Sought: the biaxial strain in the (111) plane at which HfPtSi (half-Heusler) has a volume per atom of 18.95 Å³, within 0.03 Å³. Calculated with RPBE in GPAW. No settings other than -1.5, -0.75, 0, +0.75 and +1.5 % are available for runs.

At 0 % the result is 19.30 Å³.

The value so far is too high. Since stretching a crystal usually gives it more volume, the next run uses −0.75 %, which gives 19.12 Å³.

A straight line through the last two runs reaches the target at about −1.46 %. The nearest available setting, −1.5 %, gives 18.96 Å³.

This meets the target within the tolerance. The search ends after three runs.